# Setting the mean nearest-neighbour distance of GaAlP2 (R3m) through the share of Ga replaced by In

The target is a mean nearest-neighbour distance of 2.375 Å for GaAlP2 (R3m), with a tolerance of 0.002 Å. The share of Ga replaced by In is varied between runs, each calculated with PET-MAD-S 1.6 in UPET. At settings other than 0, 33.3, 66.7 and 100 %, no runs could be done.

The search begins at 100 %, where the result is 2.412 Å. The first run was made at one end of the available range of settings, and its value was too high. Only settings on one side therefore remain, and the next run, at 66.7 %, gives 2.390 Å.

A linear estimate from the last two results places the target near 44 %. The run is made at 33.3 %, the closest available setting, and yields 2.375 Å. This result is close enough to the target of 2.375 Å, so the search stops here, after three runs in total.